Search over biaxial strain in the (010) plane for a set minimum direct gap in Si2N2O (Cmc2_1)

Calculations with SCAN, run in GPAW 26.7.0, are used to find the biaxial strain in the (010) plane at which Si2N2O (Cmc2_1) has a minimum direct gap of 5.33 eV to within 0.03 eV. Before the calculations, the structures were relaxed using PBEsol. The choice of setting is confined to 0, +1.2, +2.4 and +3.6 %.

Starting at 0 % gives 5.54 eV.

An extreme setting was tried first and gave too high a value. The remaining options all lie on one side, so +1.2 % comes next: 5.32 eV.

That meets the target of 5.33 eV within the tolerance, and the search stops after two runs.

For exactly 5.33 eV, interpolation between the runs gives a setting of about +1.15 %.